**Search among crystals that contain cadmium for a given minimum direct gap**

With HSE06@PBE in GPAW, 12 crystals that contain cadmium are calculated one at a time until a minimum direct gap within 0.10 eV of 2.56 eV is found. No relaxation was performed at this stage. The structures had already been relaxed with PBEsol.

Below is the known mean atomic mass of every candidate.

```
candidate,structure,mean atomic mass (u)
GaCd2AgS4,Pmn2_1,66
BeCd3O4,P3m1,51
Cd4Sn2Te3Se3,P3m1,109
Cd4HgS5,Imm2,81
Cd2P3I,C2/c,74
MgCd2S3,P3m1,58
BaCdC2O6,R-3m,37
ZnCdHgTe3,P3m1,127
ZnCdTeSe,P3m1,96
ZnCd2SeS2,Imm2,72
Mg2Cd4Te3Se3,P3m1,93
CsCdCl3,cubic perovskite,70
```

The choice is guided by earlier results for crystals that contain cadmium: in most of them, a higher mean atomic mass is accompanied by a smaller minimum direct gap.

1. First to be calculated is ZnCdTeSe, with 1.57 eV.
2. The result falls short of the target. The next candidate therefore has a lower mean atomic mass: Cd2P3I (74 u), which gives 2.28 eV.
3. A straight line through the last two results puts the target at a mean atomic mass of about 65 u. Of the remaining candidates, GaCd2AgS4 (66 u) comes nearest, and it gives 2.18 eV.
4. The result for GaCd2AgS4 moved away from the target, contrary to the working rule, so the mean atomic mass is not all that counts. The search continues. Since the value lies below the target, MgCd2S3 is chosen for its lower mean atomic mass of 58 u. Its result is 2.55 eV.

That identifies the crystal in question, and the search stops here.